We have 11 crystals that contain oxygen and want one whose volume per atom is 16.86 Å³, give or take 0.60 Å³. The volume per atom is calculated with PBE in VASP, one candidate at a time. The table gives the known mean atomic mass of each candidate.

```
candidate         mean atomic mass (u)
Sr2SeO (P4/mmm)                   67.6
SmO3 (P6/mmm)                     49.6
CdSb2O4 (P1)                      60.0
Ta2Bi2O (P4/mmm)                 159.2
CoO (P3_221)                      37.5
Mg3Cd2O5 (C2/m)                   37.8
Ta2SiO3 (P6/mmm)                  73.0
Ga2Ge3O (P4mm)                    62.2
Na2Al2O (P-3m1)                   23.2
HfAlO (P4/nmm)                    73.8
ZnCuO (P6_3/mmc)                  48.3
```

We lean on earlier results for crystals that contain oxygen, in which a higher mean atomic mass mostly goes together with a larger volume per atom. The search opens with Mg3Cd2O5. Its volume per atom is 11.48 Å³. The result is below the target, so the next pick has a higher mean atomic mass. That is Ta2SiO3, with 73.0 u, and it gives 17.57 Å³. From the last two points, a straight line suggests a mean atomic mass of about 68.9 u. We picked Sr2SeO, the closest remaining candidate at 67.6 u, and got 25.42 Å³. The rule of thumb did not hold for Sr2SeO, whose result is further from the target. Other factors besides the mean atomic mass play a part, so we keep going. To bring the value down to the target, we chose a crystal with a lower mean atomic mass, namely SmO3 at 49.6 u. The result is 11.23 Å³. A linear estimate from the last two results points to a mean atomic mass near 56.7 u. The nearest remaining candidate is CdSb2O4 (60.0 u), which gives 16.93 Å³. That matches the target of 16.86 Å³, so this crystal is our answer and the search is done.